Which of 12 crystals of space group I-4 reaches a shear modulus of 31.7 GPa, within 2.0 GPa? To answer this, I computed the shear modulus of one candidate at a time with SevenNet-0 in SevenNet.

Table 1 lists the formation energy of each candidate, taken from earlier calculations.

\begin{tabular}{lr}
\hline
candidate & formation energy (eV/atom) \\
\hline
Zn2GeSnAs4 & -0.18 \\
YTaSiGeO8 & -2.67 \\
Cd2SiGeP4 & -0.17 \\
Al4GaP5 & -0.61 \\
Cd2SiGeAs4 & -0.12 \\
AlIn4Sb5 & -0.13 \\
Cu2SnPbTe4 & -0.20 \\
Ti2SiGeO8 & -2.50 \\
ZnAgSbO4 & -1.03 \\
ZnAgAsO4 & -1.11 \\
YTaGe2O8 & -2.42 \\
ZnAgPO4 & -1.64 \\
\hline
\end{tabular}

Within crystals of space group I-4, earlier calculations show that the shear modulus mostly moves against the formation energy, such that a higher formation energy means a lower shear modulus. The search followed this trend.

The search opened with YTaGe2O8, which yielded 69.7 GPa.

That is too high. Moving to a higher formation energy, I calculated Al4GaP5, whose formation energy is -0.61 eV/atom, and found 30.4 GPa.

The crystal thus meets the criterion, and the search was complete after two runs.